Calculations with r2SCAN+D3(BJ) in VASP are used to find the strain along [010] under uniaxial stress at which the transverse strain of WMoSe3S (Pm) equals 0.321 % to within 0.030 %. Runs can only be made at the following settings: -1.6, -0.8, +0.8 and +1.6 %.

At +1.6 %, the first calculation yields −0.297 %. The result so far is too low, and a crystal that is stretched in one direction usually shrinks across it. On that basis the search continues with +0.8 %, which returns −0.139 %. A straight line through the last two runs reaches the target at about −1.53 %. The nearest available setting, −1.6 %, gives 0.311 %. This is within tolerance of the target, and the search ends.